Here 11 films that contain indium are searched for a band gap of 1.01 eV, within 0.06 eV, with one candidate at a time calculated by PBEsol in VASP. The mean nearest-neighbour distance of each candidate is known from earlier calculations and is listed below.

```
candidate           crystal structure    film  mean nearest-neighbour distance (Å)
In5Sn(010)                       C2/m   5.1 Å                                 3.02
In2AuSb2(001)                    P2/c  11.4 Å                                 2.76
Al3In2As2P3(11-20)                R3m   6.1 Å                                 2.40
GaIn2(010)                       Fmmm   9.5 Å                                 3.02
AlInSbP(11-20)                    R3m   4.3 Å                                 2.44
MnInNi2(110)                  Heusler   4.2 Å                                 2.47
AlInAs2(10-10)                  P-3m1   6.7 Å                                 2.65
In2BAs3(11-20)                   P3m1   8.0 Å                                 2.33
AlIn4P5(11-20)                    R3m   4.1 Å                                 2.43
CuInS2(110)                     I-42d   7.8 Å                                 2.28
InAs(110)                 zinc blende   4.3 Å                                 2.59
```

For films that contain indium, earlier results indicate that the band gap is mostly smaller where the mean nearest-neighbour distance is larger. The search uses this as a guide.

Calculated first, AlIn4P5(11-20) gives 1.81 eV. That is too high, so a crystal with a larger mean nearest-neighbour distance comes next: In2AuSb2(001), whose mean nearest-neighbour distance is 2.76 Å. It gives 0.00 eV. On a straight line through the two latest results, the target lies near a mean nearest-neighbour distance of 2.58 Å. Among the remaining candidates, InAs(110) (2.59 Å) is closest and yields 1.50 eV. Linear estimation from the last two results suggests a mean nearest-neighbour distance of about 2.65 Å. Nearest among those left is AlInAs2(10-10), with 2.65 Å, which gives 0.00 eV. Taken together, the results so far and the rule guiding the search place the sought crystal at a mean nearest-neighbour distance between 2.59 Å and 2.65 Å. None of the candidates not yet computed falls in that range, so the search closes after four runs without a match. The nearest value came from InAs(110), at 1.50 eV.